**Screening crystals of four elements by maximum zone-centre phonon frequency without LO shift**

Using PBEsol in Quantum ESPRESSO 7.5, we calculate the maximum zone-centre phonon frequency without LO shift of 10 crystals of four elements one after the other until one of them comes within 20.00 cm⁻¹ of 761.47 cm⁻¹. Earlier calculations provide the volume per atom of every candidate, as summarized in the following table.

| candidate | structure | volume per atom (Å³) |
|---|---|---|
| CdSnPbCl6 | P312 | 27.810 |
| BaSrFeH6 | F-43m | 12.072 |
| Sc2GaInN4 | Cmmm | 11.127 |
| MgZrInIr | F-43m | 17.591 |
| InCdSbS | R3m | 29.664 |
| MgAgPdSn | F-43m | 17.435 |
| Sr2ZrTiO6 | Amm2 | 13.147 |
| Li2ZnSnS4 | I-42m | 20.739 |
| AlInCu2O4 | C2/m | 11.725 |
| CsNaNiF6 | F-43m | 16.666 |

In crystals of four elements, as earlier results show, the maximum zone-centre phonon frequency without LO shift mostly decreases as the volume per atom becomes larger. This served as our guide in the search.

1. For BaSrFeH6, the first candidate, the calculated maximum zone-centre phonon frequency without LO shift is 1640.78 cm⁻¹.
2. Since the value is too high, the next choice is CdSnPbCl6, with a larger volume per atom of 27.810 Å³. Its result is 249.15 cm⁻¹.
3. A straight-line estimate through the latest two results gives a volume per atom of about 22.016 Å³. Of the candidates not yet calculated, Li2ZnSnS4 lies nearest, at 20.739 Å³, and yields 386.81 cm⁻¹.
4. Since the value is too low, the next choice is CsNaNiF6, with a smaller volume per atom of 16.666 Å³. Its result is 633.91 cm⁻¹.
5. The next candidate is chosen with a straight line through the last two results, which meets the target at a volume per atom of about 14.563 Å³. This is closest to Sr2ZrTiO6 (13.147 Å³), which gives 767.14 cm⁻¹.

Since this crystal meets the target, we stop here.